For In2PN (Pmc2_1), the share of In replaced by Al was sought at which the volume per atom equalled 20.61 Å³ to within 0.30 Å³. All runs used PET-OMat-S in UPET. The available runs covered 0, 25, 62.5, 87.5 and 100 %, and nothing in between or beyond.

The search started at 62.5 %, which gave 16.91 Å³. Too low. A further run at 87.5 % was made to establish the direction and returned 15.62 Å³. Reversing direction after the wrong step, a run at 25 % yielded 19.14 Å³.

Moving further in the same direction, a run at 0 % yielded 20.76 Å³. This satisfied the target value, 20.61 Å³, within the tolerance. The search was stopped after four runs. For reference, interpolating between the runs gave about 2.3 % for exactly 20.61 Å³.